For Ba6NaLiN2 (P-6m2), which share of Ba replaced by Ca gives a maximum zone-centre vibration frequency of 425 cm⁻¹, within 6 cm⁻¹? We answer this with calculations in UPET 0.3.1, using PET-OMAD-S. A run may be requested at 16.7, 66.7, 83.3 and 100 %, but not at any other setting.

Starting at 83.3 %, we obtain 516 cm⁻¹. That is too high, and one run does not show which way to go, so a second run is made at 16.7 %. It gives 422 cm⁻¹. The value lies inside the tolerance, so the search finishes with two runs.